Reaching a chosen volume per atom in GaAs (wurtzite) by adjusting biaxial strain in the (11-20) plane

Our aim is to tune the biaxial strain in the (11-20) plane until the volume per atom of GaAs (wurtzite) equals 22.6 Å³ within 0.1 Å³, with every step computed using r2SCAN in VASP. A run is possible at each of -3, -1.5, 0, +1.5 and +3 %, and these are the only settings we can use.

The search opens with a run at −1.5 %, and the result is 22.3 Å³. The result up to this point is too low. It is known that stretching a crystal usually gives it more volume, so the setting has to be shifted accordingly, and with +1.5 % the calculation gives 23.3 Å³. The linear estimate based on the two most recent runs is about −0.6 %. Since 0 % is the nearest setting available, we calculate there and find 22.8 Å³. No available setting reaches the target. The two neighbouring settings −1.5 % and 0 % bracket 22.6 Å³, yet both results miss it by more than the tolerance. Of these, 0 % comes closest with 22.8 Å³, and a linear interpolation places the target at about −0.6 %.

The runs described above are gathered in the table that follows, arranged in the order in which they were performed.

\begin{tabular}{lr}
\hline
strain (\%) & volume per atom (Å³) \\
\hline
-1.5 & 22.3 \\
1.5 & 23.3 \\
0 & 22.8 \\
\hline
\end{tabular}